### Choosing the biaxial strain in its plane for a set band gap in GaIn3Se3S (single layer)

Wanted is the biaxial strain in its plane at which the band gap of GaIn3Se3S (single layer) comes to 1.122 eV, give or take 0.040 eV. The answer comes from calculations with PBE in VASP. Runs are possible only at -2.4, -1.2, 0, +1.2 and +2.4 %.

The search starts at -2.4 %. The result is 1.903 eV. The first run used an end setting. Its result is too high. So the remaining candidates all lie on one side. The run at 0 % comes next. It yields 1.511 eV. By a straight line through the last two results, the target lies at about +2.4 %. The nearest setting available is +2.4 %. There the result is 1.104 eV. The result is close enough to the target. No further runs are needed.

The table lists each run described above, in order.

| strain (%) | band gap (eV) |
|---|---|
| -2.4 | 1.903 |
| 0 | 1.511 |
| 2.4 | 1.104 |